Goal: a density of 6.553 g/cm³ for ZnHgTeS (Pmm2), within 0.005 g/cm³, by varying the biaxial strain in the (001) plane. All runs use PET-OMat-S+D3(BJ) in UPET. Runs are possible only at -0.8, 0, +0.8 and +1.6 %.

Run 1 at 0 %: 6.587 g/cm³.

The current value is too high. Since stretching a crystal usually lowers its density, the next run uses +1.6 %, which gives 6.525 g/cm³.

A straight line through the last two runs reaches the target at about +0.88 %. The nearest available setting, +0.8 %, gives 6.556 g/cm³.

The tolerance is met, which completes the search after three runs.